## SrCaTa2O6 (I-42m): tuning the mean nearest-neighbour distance through the biaxial strain in the (110) plane

For SrCaTa2O6 (I-42m), the mean nearest-neighbour distance depends on the biaxial strain in the (110) plane. The aim is a mean nearest-neighbour distance of 2.1457 Å, within 0.0020 Å. We calculate it with PBEsol in the unnamed plane-wave code. The choice of setting is limited. A run can be made at -1.5, 0, +1.5 and +3 % only.

A first calculation at 0 % yields 2.1243 Å.

So far the result is too low. It is known that stretching a crystal usually moves its atoms apart. The search therefore moves to +3 %. The value there is 2.1459 Å.

This is within the tolerance. No further run is needed.